# Which crystal to pick among crystals that contain boron for a target elastic constant C33

Which of 13 crystals that contain boron has an elastic constant C33 of 98.3 GPa, within 20.0 GPa? The elastic constant C33 was calculated with PET-OMat-S in UPET, one candidate at a time. The formation energy of each candidate is known from earlier calculations and listed below.

| candidate | structure | formation energy (eV/atom) |
|---|---|---|
| AlBAs2 | P3m1 | 0.00 |
| Ti12Si4BC | P-62m | -0.63 |
| InBSb2 | P-4m2 | 0.37 |
| AlInB4N6 | P3m1 | -0.52 |
| Mg2WB6 | P6/mmm | -0.18 |
| AlGa2B3N6 | P3m1 | -0.64 |
| In2B2SbAsN2 | R3m | 0.01 |
| In4BAs2P3 | R3m | 0.05 |
| NbB2 | P6/mmm | -0.69 |
| BP | wurtzite | -0.41 |
| BN | wurtzite | -1.24 |
| InBP2 | P3m1 | 0.15 |
| AlBSbN | R3m | -0.20 |

Among crystals that contain boron, a higher formation energy has mostly gone with a lower elastic constant C33 in earlier results, and the search uses this. A first calculation for AlBSbN yields an elastic constant C33 of 243.5 GPa. Above the target, so the search turns to a higher formation energy. For In4BAs2P3, with a formation energy of 0.05 eV/atom, the result is 131.7 GPa. The last two results, joined by a straight line, suggest a formation energy of about 0.12 eV/atom. The nearest candidate still available is InBP2 at 0.15 eV/atom. It gives 225.5 GPa. Contrary to the rule of thumb, InBP2 took the value further from the target. The formation energy is evidently not the only factor, so the search carries on. Since the value is too high, the next candidate should have a higher formation energy. That is InBSb2, at 0.37 eV/atom, and it yields 93.2 GPa. The search is finished: this is the crystal that was sought, found after four runs.